Searching point defects in crystals that contain magnesium for a target maximum gap near the Fermi level

We search 13 point defects in crystals that contain magnesium for a maximum gap near the Fermi level of 1.457 eV, allowing 0.100 eV. One candidate at a time is calculated with r2SCAN in GPAW.

Previous calculations supply the change in volume per atom for all candidates. They are collected in the following table.

| candidate | crystal structure | defect | change in volume (%) |
|---|---|---|---|
| CaMg3H8 | Immm | Au-doped, cell of 24 atoms | 2.28 |
| MgO | rock salt | 12.5% F | 6.36 |
| Mg2Si | antifluorite | P-doped, cell of 24 atoms | -0.97 |
| MgCdS2 | R-3m | In-doped, cell of 28 atoms | 0.65 |
| MgZn2Se3 | P3m1 | Al-doped, cell of 24 atoms | 2.11 |
| MgZn2CdO4 | Pm | 25% N | 0.44 |
| MgCd3Se2S2 | Cmm2 | In-doped, cell of 32 atoms | 1.72 |
| MgZn3S4 | P3m1 | 25% As | 2.80 |
| Mg7ZnO8 | Cmmm | 14.3% Au | 6.79 |
| Mg2VBr6 | P-31m | 16.7% Se | -1.92 |
| MgZnCd2Se4 | Amm2 | Na-doped, cell of 32 atoms | 1.12 |
| Mg2Pb4SeS5 | P3m1 | Sb-doped, cell of 36 atoms | -0.86 |
| Mg2SiGeN4 | Pc | S-doped, cell of 32 atoms | 4.53 |

The choice of candidate rests on a trend from earlier results for point defects in crystals that contain magnesium. Those with a larger change in volume per atom mostly show a larger maximum gap near the Fermi level.

We start with MgO with 12.5% F and obtain 4.654 eV.

Above the target: the next choice is Sb-doped Mg2Pb4SeS5, with a smaller change in volume per atom of -0.86 %, giving 0.233 eV.

The linear estimate from the last two results places the target near a change in volume per atom of 1.14 %. The closest candidate left is Na-doped MgZnCd2Se4 (1.12 %), which yields 1.495 eV.

This crystal is the one sought, and the search ends.